### Determination of the strain along [110] under uniaxial stress at which Ta5Ge3 (I4/mcm) attains a prescribed density

For Ta5Ge3 (I4/mcm), the strain along [110] under uniaxial stress is sought at which the density amounts to 13.926 g/cm³, with a tolerance of 0.006 g/cm³. Calculations with PBE in the unnamed code serve to find it. The settings open to calculation are restricted to -1, -0.5, 0, +0.5 and +1 %.

At 0 %, the first run yields 13.870 g/cm³. Because the current result is too low and stretching a crystal usually lowers its density, the search proceeds to -1 %. The value found there is 13.929 g/cm³. The deviation from the target of 13.926 g/cm³ is within the tolerance, so the search stops here, after two runs in all.